Calculations with SevenNet-0+D3(BJ), done in SevenNet, are used to find the strain along [100] under uniaxial stress at which the uniaxial stress of Li6Hf2O7 (C2/c) comes to -3.000 GPa, within a tolerance of 0.400 GPa. For reference, the available settings are -2.4, -1.2, +1.2 and +2.4 %, and no others.

Starting at +1.2 %, the calculation gives 2.188 GPa.

So far the result is too high, and more stretching needs more tensile stress. The search therefore continues with -2.4 %, and the value becomes -4.449 GPa.

A linear estimate from the last two runs puts the target near -1.6 %. The closest setting that can be used is -1.2 %, and it gives -2.216 GPa.

Between -2.4 % and -1.2 %, two adjacent settings, the result passes the target of -3.000 GPa without landing within the tolerance. The nearer one is -1.2 %, which gives -2.216 GPa. A linear estimate places the target at about -1.6 %.

The following table gathers these runs in the sequence in which they were performed.

| strain (%) | uniaxial stress (GPa) |
|---|---|
| 1.2 | 2.188 |
| -2.4 | -4.449 |
| -1.2 | -2.216 |